# Adjusting the share of Al replaced by Pb until Al4SnO8 (C2/m) has the required lattice parameter a

I looked for the share of Al replaced by Pb at which the lattice parameter a of Al4SnO8 (C2/m) hits 12.23 Å (tolerance 0.03 Å), using PBEsol in the unnamed code. Runs are only available at 0, 8.33, 12.5 and 25 %.

First run at 12.5 %, result 12.04 Å. That is too low, and one run doesn't tell which way to go, so I tried 8.33 %: 11.92 Å. A linear estimate from the last two runs points to about 19.1 %, so I ran the nearest setting, 25 %: 12.22 Å. That is close enough, so the search stops after three runs.